# Tuning the density of GaInN2 (P3m1) through the biaxial strain in the (0001) plane

To find the biaxial strain in the (0001) plane at which GaInN2 (P3m1) attains a density of 6.69 g/cm³, within 0.02 g/cm³, we performed a series of PBEsol calculations with VASP. Since runs are possible only at -1.2, 0, +1.2 and +2.4 %, the answer is restricted to these values.

The first calculation, at 0 %, gives 6.59 g/cm³. It is known that stretching a crystal usually lowers its density. As the current result was too low, this pointed to -1.2 % as the next setting, and the run there gave 6.70 g/cm³.

This value lies within the tolerance, so the search was complete after two runs. An interpolation between the calculated points places the exact value of 6.69 g/cm³ at approximately -1.09 %.